### The volume per atom of Hf4WSi5 (R-3m) as a function of pressure

The task is to find the pressure at which Hf4WSi5 (R-3m) has a volume per atom of 17.90 Å³, to within 0.06 Å³. Calculations with PBEsol, run in VASP 6.6.1, are used for this. The admissible settings are 0, 3, 6, 9 and 12 GPa, and no values between them are computed.

We begin at 9 GPa, which yields 16.91 Å³. So far the value is too low. It is known that pressure lowers the volume per atom. The search therefore moves to 6 GPa, with the result 17.22 Å³. The last two results, joined by a straight line, meet the target at about −0.6 GPa. At 0 GPa, the available setting closest to this, the result is 17.91 Å³. This meets the target of 17.90 Å³ within the tolerance. The search is complete.